This page records a search for the strain along [1-100] under uniaxial stress that brings the volume per atom of NbMoS4 (R3m) to 17.683 Å³ (tolerance 0.020 Å³), using PBE+D3(BJ) in VASP. The only settings available for runs are -0.8, 0, +0.8 and +1.6 %.

I began with +0.8 % and got 17.732 Å³. The result so far is too high. Since stretching a crystal usually gives it more volume, I moved to -0.8 %, which gives 17.576 Å³. From a linear estimate over the last two runs, the target should be near +0.30 %. The nearest setting I can use is 0 %: 17.654 Å³. The search ends without a match. The target of 17.683 Å³ lies between the results for 0 % and +0.8 %, which are neighbouring settings, but neither is within the tolerance. The closest is 0 %, with 17.654 Å³. A straight line between the two results reaches the target at about +0.30 %.